Tuning the film height of ZrHf4Se10 (single layer) by biaxial strain in its plane

The aim was to find the biaxial strain in its plane at which ZrHf4Se10 (single layer) has a film height of 3.07 Å, to within 0.01 Å, using r2SCAN calculations in VASP. The available runs are restricted to 0, +1.2, +2.4 and +4.8 %, and intermediate settings were not computed.

The first run, at 0 %, gives 3.12 Å. With the first run at an extreme setting giving too high a value, there was only one way to go, and +2.4 % was run next, giving 3.03 Å. From a straight line through the two latest points, the target should lie at about +1.3 %. The closest setting, +1.2 %, gives 3.07 Å. This meets the target: at +1.2 % the value is 3.07 Å, after three runs in total.